Among 11 crystals of two elements, one with a volume per atom of 23.22 Å³ ± 1.00 Å³ is to be found. PBE calculations in VASP 6.6.1 are made for one candidate at a time. The mean atomic mass is already known for each candidate and is listed below.

<table>
<tr><th>candidate</th><th>mean atomic mass (u)</th></tr>
<tr><td>KF (R-3m)</td><td>29.0</td></tr>
<tr><td>Ge3I (Fm-3m)</td><td>86.2</td></tr>
<tr><td>PdB3 (P4/mmm)</td><td>34.7</td></tr>
<tr><td>Al2Si (I4/mmm)</td><td>27.3</td></tr>
<tr><td>Nb3B5 (P-43m)</td><td>41.6</td></tr>
<tr><td>Al4Ru3 (R-3m)</td><td>58.7</td></tr>
<tr><td>K2Ge (P6/mmm)</td><td>50.3</td></tr>
<tr><td>Hf2Ru (cubic Laves)</td><td>152.7</td></tr>
<tr><td>Li3B4 (I4/mmm)</td><td>9.2</td></tr>
<tr><td>MgI2 (P-1)</td><td>92.7</td></tr>
<tr><td>BaTe (P1)</td><td>132.5</td></tr>
</table>

Previous calculations on crystals of two elements mostly show a larger volume per atom for those with a higher mean atomic mass. The search was guided accordingly.

The first candidate is Nb3B5, for which 13.67 Å³ is obtained.

Too low a value is found, so the search moves to a higher mean atomic mass. For Ge3I, with 86.2 u, 23.35 Å³ is obtained.

Since the result lies within the tolerance of the target, the search among the crystals is ended here, after two runs.